Finding a crystal with a wanted electron affinity among single layers

This search goes through 10 single layers looking for an electron affinity of 2.04 eV within 0.10 eV. The electron affinity of each candidate comes from a separate HSE06 calculation in VASP 6.6.1. The structures used here were relaxed beforehand with r2SCAN+D3(BJ).

From earlier calculations, the band gap of every candidate is already known:

| candidate | band gap (eV) |
|---|---|
| CaMg2Cl6 | 7.10 |
| MgAl2H8 | 6.02 |
| CrSiTe3 | 1.00 |
| GaSe | 3.01 |
| Hf2TiS6 | 1.46 |
| ThTe3 | 1.47 |
| ZrHf2Se4S2 | 1.49 |
| Hf3TiS8 | 1.64 |
| In2SeS | 2.59 |
| CrGeTe3 | 1.00 |

For single layers, earlier calculations suggest that as band gap rises, electron affinity tends to fall. The choice of the next candidate follows this trend. To begin, we calculate Hf3TiS8 and obtain 5.15 eV. We need to come down, so we try CaMg2Cl6, whose band gap of 7.10 eV is larger. The calculation gives 2.08 eV. Since the value is within the tolerance, this is the crystal the search was meant to find.